**Target minimum direct gap of GaAlP2 (R3m): search over biaxial strain in the (0001) plane**

Sought: the biaxial strain in the (0001) plane at which GaAlP2 (R3m) has a minimum direct gap of 0.788 eV, within 0.050 eV. Calculated with PBEsol in Quantum ESPRESSO 7.5. The available settings are limited to 0, +1.5, +3 and +4.5 %.

At 0 % the result is 1.791 eV. Run one, at the limit of the range, gave too high a value, which leaves the settings on one side. Of these, +1.5 % is next and yields 1.440 eV.

By a straight line through the last two runs, the target lies near +4.3 %. At +4.5 %, the nearest available setting, the result is 0.797 eV. This meets the target within the tolerance. The search ends after three runs.